Tuning the density of MnCdS2 (C2/m) by biaxial strain in the (001) plane

The task is to find the biaxial strain in the (001) plane that brings the density of MnCdS2 (C2/m) to 4.95 g/cm³ within 0.01 g/cm³. To this end, calculations were performed with PBE in VASP. It should be noted that results can be obtained only at 0, +1, +2 and +3 %.

The initial run was made at 0 % and produced 5.01 g/cm³.

Because stretching a crystal usually lowers its density, a value that is too high indicates which side of the range to pursue. The run at +1 % was chosen on that basis and yields 4.94 g/cm³. The result is within the tolerance, so no further runs are required.